## Finding the biaxial strain in the (0001) plane that gives ScGaCu2O4 (P-3m1) the wanted density

The aim here is to find the biaxial strain in the (0001) plane at which ScGaCu2O4 (P-3m1) has a density of 5.34 g/cm³, within 0.02 g/cm³. The calculations use MACE-MPA-0 in MACE 0.3.16. Keep in mind that results exist only at -3, -1.5, 0, +1.5 and +3 %.

Starting at -1.5 %, we get 5.23 g/cm³.
The value so far is too low. Since stretching a crystal usually lowers its density, the next setting to try is -3 %, which gives 5.35 g/cm³.
Done: -3 % gives 5.35 g/cm³, which meets the target of 5.34 g/cm³. In all, the search needed two runs.
By interpolation between runs, the setting for exactly 5.34 g/cm³ is about -2.88 %.